**Data for LaYAl2O6 (R32): transverse strain against strain along [0001] under uniaxial stress**

For LaYAl2O6 (R32), the strain along [0001] under uniaxial stress is to be found at which the transverse strain equals -0.082 % to within 0.020 %. The question is answered by calculations with PBE, using Quantum ESPRESSO. No settings other than -1, -0.5, +0.5 and +1 % were considered in the calculations.

The value obtained in the first run, at -1 %, is 0.182 %. The next run used -0.5 %, which gave 0.090 %. This setting was chosen on the side indicated by physics, since a crystal that is stretched in one direction usually shrinks across it and the preceding value was too high. A linear estimate through the last two results gives about +0.43 %. The closest available setting, +0.5 %, is used next and yields -0.088 %. The deviation from the target is within the tolerance. The search was therefore closed.